We look for the thickness of a film with (11-20) faces at which MgNiO2 (R-3m) has a mean nearest-neighbour distance of 2.056 Å, within 0.001 Å, using MACE-MPA-0 in MACE. The set of possible settings is limited to 4.5, 6, 7.5 and 9 Å.

The first run, at 4.5 Å, gives 2.021 Å.

Since the first run already used a setting at the edge of the range and gave too low a value, only one direction is left. The run with 6 Å gives 2.025 Å.

Still short of the target, so we move on to 7.5 Å, which gives 2.053 Å.

The last step went the right way but not far enough, so we go further, to 9 Å. It gives 2.056 Å.

That is within the tolerance, which ends the search after four runs.